### Search among crystals of space group P4/mmm for a given formation energy

Which of 10 crystals of space group P4/mmm has a formation energy within 0.0800 eV/atom of -0.5885 eV/atom? Candidates are calculated one by one with PBE in Quantum ESPRESSO.

The mean atomic mass is already known for every candidate and is listed below.

```
candidate   mean atomic mass (u)
Ba2MnCoO6                  48.45
Ti2SnPbSe6                 89.55
SrCa2SbN                   60.71
La3Al2RuO9                 47.72
SrMnNO2                    37.71
Ba3HfSn2O9                 64.79
NbIr                      142.56
TiTaAl2Co4                 64.81
NaTi2BiO6                  42.37
AlIn                       70.90
```

The choice is guided by earlier results for crystals of space group P4/mmm: a higher formation energy is mostly found where the mean atomic mass is higher.

1. The search starts with SrMnNO2, which gives -1.4658 eV/atom.
2. Since the value is below the target, a crystal with a higher mean atomic mass is chosen next. This is Ba3HfSn2O9 (64.79 u), which gives -2.5408 eV/atom.
3. Contrary to the expected trend, Ba3HfSn2O9 moved the value away from the target. The mean atomic mass is therefore not the only factor, and the search goes on. To bring the value up, NbIr is calculated next, with a higher mean atomic mass of 142.56 u. It yields -0.5354 eV/atom.

The result matches the target of -0.5885 eV/atom within the tolerance, so this crystal is the one sought.